# Thickness of a film with (11-20) faces and the surface energy of NbN (WC type)

The task is to find the thickness of a film with (11-20) faces at which the surface energy of NbN (WC type) reaches 3.198 J/m², within 0.006 J/m². PET-MAD-S 1.6 calculations in UPET 0.3.1 provide the answer. We can run calculations only at 4.4, 5.9, 7.3 and 8.8 Å.

Starting at 8.8 Å, the result is 3.312 J/m². The search opens at the extreme end of the range, and the result there is too high. That leaves settings on one side only. We run 7.3 Å next and obtain 3.310 J/m².

The last step goes the right way but not far enough, so the next run moves on to 5.9 Å. It gives 3.233 J/m². Progress is in the right direction but insufficient, so we push on to 4.4 Å. This gives 3.200 J/m². This is close enough to 3.198 J/m² to meet the tolerance, so no further runs follow.